Target: a density of 4.0 g/cm³ for Cs2TiCl6 (Fm-3m), within 0.1 g/cm³. Calculations with r2SCAN in GPAW search over pressure. Only the settings 0, 2, 4 and 6 GPa are available for runs.

At 0 GPa, the result is 3.2 g/cm³. The current value is too low. As pressure raises the density, the search steps to 4 GPa and obtains 3.8 g/cm³. The last two runs, joined by a straight line, point to about 5.3 GPa. 6 GPa is the closest available and gives 4.0 g/cm³. That meets the target of 4.0 g/cm³ within tolerance. The search stops here, after three runs.